For InNi2Sn (Heusler), we search for the biaxial strain in the (001) plane that brings the strain normal to the plane to 2.56 %, within 0.30 %. Each run uses PET-OMat-S in UPET. Only the settings -2, -1, +1 and +2 % are available for a run, and the search stays within them.

The first run, at +2 %, gives -2.68 %.

So far the value is too low. We know that a crystal that is stretched in a plane usually gets thinner across it. This points to -1 % as the next setting, and it yields 1.53 %.

The last two runs, joined by a straight line, point to about -1.7 %. At -2 %, the nearest available setting, we find 3.16 %.

Since 2.56 % falls between the results of the adjacent settings -2 % and -1 %, and both lie outside the tolerance, no setting succeeds. The nearest is -2 % with 3.16 %. A linear estimate puts the target at roughly -1.6 %.